## Solution: choosing one of the crystals that contain tin by its heat capacity at 300 K

Problem: which of 15 crystals that contain tin has a heat capacity at 300 K of 22.95 J/(K·mol of atoms), within 0.30 J/(K·mol of atoms)? I calculate the heat capacity at 300 K with PBEsol in VASP, one candidate at a time. The table below shows the volume per atom for every candidate, taken from earlier calculations.

| candidate | structure | volume per atom (Å³) |
|---|---|---|
| YAg2Sn | Heusler | 20.60 |
| Si5Sn3 | P-4m2 | 25.03 |
| SiSn3O8 | Immm | 11.08 |
| HfSnS4 | I-4 | 27.66 |
| GeSnO4 | I4_1/a | 10.39 |
| SrGaSnH | P3m1 | 21.28 |
| HfSi2SnO8 | Cmmm | 10.03 |
| NiSn | P6/mmm | 16.82 |
| Sr6SnPbO2 | Fm-3m | 26.72 |
| Ba2SnO4 | I4/mmm | 16.43 |
| CaSn | Cmcm | 29.36 |
| Ni2AgSn | Heusler | 14.10 |
| Si3SnO8 | Cmmm | 8.88 |
| SnPb3Te4 | Pm-3m | 32.83 |
| Be2GeSnP4 | I-4 | 18.38 |

I choose using a trend from earlier results for crystals that contain tin: where the volume per atom is larger, the heat capacity at 300 K is mostly higher as well.

1. First I calculate SiSn3O8: 18.07 J/(K·mol of atoms).
2. To bring the value up I need a larger volume per atom, so I calculate SrGaSnH (21.28 Å³) and find 20.32 J/(K·mol of atoms).
3. Since that falls short, I pick HfSnS4, with the larger volume per atom of 27.66 Å³. Its result is 22.87 J/(K·mol of atoms).

This crystal is the answer, and I need no further candidates.